**Finding the biaxial strain in the (0001) plane that gives AlGaIn2P4 (R3m) a wanted minimum direct gap**

At which biaxial strain in the (0001) plane does the minimum direct gap of AlGaIn2P4 (R3m) reach 1.801 eV, within 0.010 eV? This is answered with LAK calculations in VASP. Structural relaxation was done first, with r2SCAN, and the calculations here were run on the resulting structures. Only the following settings can be run: -1.6, -0.8, 0, +0.8 and +1.6 %.

At -0.8 % the result is 1.772 eV. The value is below the target. With a single point the direction is not yet known, so we try -1.6 % next and get 1.837 eV. Result: no setting found. Between -1.6 % and -0.8 % there is no further setting to try, and the target 1.801 eV lies between their results without either being within the tolerance. Closest: -0.8 %, 1.772 eV. Estimated crossing by a straight line: about -1.16 %.